Which of 9 crystals of two elements has a band gap of 0.948 eV, within 0.100 eV? We calculate the band gap one candidate at a time with PBEsol+D3(BJ) in PySCF 2.15.1. These calculations start from structures that had already been relaxed with r2SCAN. The table below gives the known mean atomic mass of every candidate.

```
candidate  structure  mean atomic mass (u)
ZnSe        wurtzite                  72.2
ZnTe        wurtzite                  96.5
ZnTe          P6_3mc                  96.5
AlSb        wurtzite                  74.4
ZnS         wurtzite                  48.7
GaS             Pnnm                  50.9
NaF        rock salt                  21.0
KBr        rock salt                  59.5
CdCl2           Pbcn                  61.1
```

Earlier results for crystals of two elements point to a trend. A higher mean atomic mass mostly comes with a smaller band gap, so we pick candidates accordingly.

The first candidate is ZnSe, with a band gap of 1.167 eV. That result is too high, so a crystal with a higher mean atomic mass comes next: AlSb, whose mean atomic mass is 74.4 u. It gives 0.926 eV. That matches the target within the tolerance. This crystal is the one we were looking for.